## Matching a target density within a set of crystals of four elements

We want to find, among 11 crystals of four elements, one with a density of 4.6 g/cm³ (within 0.1 g/cm³). Each candidate is calculated in turn using PBE in ABINIT.

For each candidate, the known mean atomic mass is given in the following table.

| candidate | structure | mean atomic mass (u) |
|---|---|---|
| Ba2ScNbO6 | P4/mmm | 50.85 |
| CeCuSiH | P-3m1 | 58.19 |
| ZnHgBiCl | P3m1 | 127.60 |
| Ba2HfTiO6 | P4mm | 59.70 |
| YSc2AlN4 | P2/m | 32.73 |
| KAgPdBr4 | Pmmm | 81.86 |
| TiSnPb2O6 | Fm-3m | 67.70 |
| Zr2Nb2MoC5 | R-3m | 52.43 |
| CaTiAl2O6 | I-42m | 23.79 |
| ScVSi2O8 | I-4m2 | 23.34 |
| HfTiGe2O8 | I-4m2 | 41.63 |

Earlier results for crystals of four elements suggest that a higher mean atomic mass usually goes with a higher density, and we use that to guide the choice. Starting with CeCuSiH, the calculated density is 6.4 g/cm³. Since the result is too high, I moved to a crystal with a lower mean atomic mass, namely ScVSi2O8 (23.34 u), which gives 3.8 g/cm³. A linear estimate based on the last two results points to a mean atomic mass of around 34.06 u. I took YSc2AlN4, whose mean atomic mass of 32.73 u is closest, and got 4.6 g/cm³. This crystal matches the target within tolerance, which ends the search.